## Biaxial strain in the (0001) plane as a control on the minimum direct gap of GaAlAs2 (P3m1)

At which biaxial strain in the (0001) plane does the minimum direct gap of GaAlAs2 (P3m1) come to 0.87 eV, within 0.01 eV? We answer this with PBE calculations in CP2K. Before these calculations, we relax the crystal structures with PBEsol. Runs are available at -0.75, 0, +0.75 and +1.5 % and at no other setting.

The first run, at 0 %, gives 0.80 eV. The value lies below the target. With only one run, the direction is unclear, so a second run at +1.5 % follows and gives 0.65 eV. The last two runs define a straight line that hits the target at about -0.70 %. We calculate at the nearest available setting, -0.75 %, which gives 0.87 eV. With this the search reaches 0.87 eV within the tolerance and stops.